The task is to find the biaxial strain in the (0001) plane at which the mean nearest-neighbour distance of Al (hcp) reaches 2.8115 Å, within 0.0030 Å. Calculations with PBE in VASP answer this. Calculations are available only at -2.4, -1.6, -0.8 and 0 %.

The starting point is 0 %. There the value is 2.8569 Å.

A result that is too high calls for a change of setting. The change is chosen because stretching a crystal usually moves its atoms apart. -1.6 % is taken next. It yields 2.8112 Å.

This value is close enough to the target. The search is complete.

Interpolation between the runs puts exactly 2.8115 Å at about -1.589 %.